## Finding the pressure that gives ZrHfCl8 (P2) the wanted lattice parameter c

We look for the pressure that brings the lattice parameter c of ZrHfCl8 (P2) to 6.131 Å, to within 0.020 Å, calculating with MACE-MPA-0+D3(BJ) in MACE. Calculations were possible only at 0, 2, 4 and 8 GPa.

The search begins at 0 GPa, with a result of 6.359 Å. The value so far is too high. Since pressure usually shortens the lattice parameters, the next setting should lie on the side that corrects this, so we try 2 GPa, which gives 6.124 Å. That is close enough to the target of 6.131 Å, and the search stops after two runs.